Target: a maximum zone-centre phonon frequency without LO shift of 364 cm⁻¹, tolerance 20 cm⁻¹, among 10 crystals of space group P3m1 that contain phosphorus. The calculations use PET-MAD-S 1.6 in UPET 0.3.1 and treat one candidate at a time. From earlier calculations, the candidates have the following mean nearest-neighbour distances:

```
candidate	mean nearest-neighbour distance (Å)
B4PN3	1.605
Nb4P3C	2.437
TaNbMoP3	2.500
Al2GaSbP2	2.411
Al5GaP2N4	1.975
Al3Ga3Sb5P	2.585
Ga3AsPN	2.174
AlIn5As2P4	2.429
Al6AsP5	2.376
Al3PN4	1.857
```

For crystals of space group P3m1 that contain phosphorus, earlier results link a larger mean nearest-neighbour distance to a lower maximum zone-centre phonon frequency without LO shift in most cases. The search uses this to pick candidates.

1. The candidate TaNbMoP3 goes first and gives 391 cm⁻¹.
2. Since the value is too high, we choose Al3Ga3Sb5P, whose mean nearest-neighbour distance is larger at 2.585 Å. Its result is 375 cm⁻¹.

This crystal is the one the search looks for, and the search ends after two runs.